Finding the share of Pd replaced by Au that gives HgPd (P4/mmm) a desired lattice parameter c

The question here is at which share of Pd replaced by Au the lattice parameter c of HgPd (P4/mmm) reaches 3.78 Å, within 0.01 Å. Calculations with MACE-MPA-0 in MACE are used to answer it. Calculations are available only at the following settings: 0, 5, 10 and 25 %.

At 25 %, the first run gives 3.91 Å. Starting at the limit of the range, the first run gave too high a value. The remaining settings all lie on one side of it. Of these, 10 % comes next. Its run gives 3.83 Å.

A straight line through the last two runs reaches the target at about 0.6 %. The nearest available setting is 0 %, which gives 3.76 Å. A linear estimate from the last two points puts the target near 2.9 %, so we run at 5 %, the closest setting, and obtain 3.79 Å. This is close enough to 3.78 Å to end the search, which took four runs in total.

The table below lists every run described above, in the order in which it was carried out.

```
share replaced (%)  c (Å)
25                   3.91
10                   3.83
0                    3.76
5                    3.79
```